For InBO3 (R-3c), we ask which biaxial strain in the (10-10) plane gives a band gap of 3.039 eV, with a tolerance of 0.010 eV, and answer it with PBEsol runs in VASP. Runs can be performed at -4.5, -3, -1.5 and 0 %, but not at any intermediate setting.

We start at 0 %, which gives 2.854 eV. Our first choice was an extreme setting, and its result was too low. All remaining candidates therefore lie on one side, and −3 % comes next, with a result of 3.044 eV. The result falls within the tolerance, and no further runs are needed. Between the calculated points, a value of exactly 3.039 eV corresponds to about −2.92 %.